A target Young's modulus among crystals with the wurtzite structure

Calculations with GFN1-xTB in tblite are made, candidate by candidate, to find which of 10 crystals with the wurtzite structure reaches a Young's modulus of 315 GPa within 10 GPa.

For each candidate, the mean nearest-neighbour distance has been obtained in earlier calculations. The values are as follows.

```
candidate	mean nearest-neighbour distance (Å)
AlAs	2.41
BeTe	2.40
CuCl	2.38
SiGe	2.47
CuI	2.68
AlP	2.41
BN	1.56
CuBr	2.52
BeSe	2.23
GeC	2.00
```

The choice is guided by earlier results for crystals with the wurtzite structure, in which a larger mean nearest-neighbour distance mostly came with a lower Young's modulus.

For BN, the first candidate, a Young's modulus of 827 GPa is obtained. With the result too high, BeSe is calculated next, as its mean nearest-neighbour distance of 2.23 Å is larger. The value obtained is 165 GPa. From a straight line through the two most recent points, a mean nearest-neighbour distance of about 2.08 Å is expected to meet the target. Among those left, GeC (2.00 Å) is nearest, and its result is 267 GPa. From the results so far and the rule guiding the search, a mean nearest-neighbour distance between 1.56 Å and 2.00 Å is indicated for the wanted crystal. No untried candidate falls in this range, and the search is ended after three runs. The closest result was obtained for GeC, with 267 GPa.